For SiPb4C3 (P3m1), the pressure is sought at which the mean nearest-neighbour distance comes to 2.28 Å, with a tolerance of 0.01 Å. Each run uses rev-vdW-DF2 as implemented in Quantum ESPRESSO. The available runs are restricted to the settings 0, 2, 4 and 6 GPa.

The first run, at 2 GPa, gives 2.26 Å.

As the current value is too low and pressure usually brings the atoms closer together, the search moves to 0 GPa. The result there is 2.28 Å.

This lies within the tolerance, and the search is complete after two runs.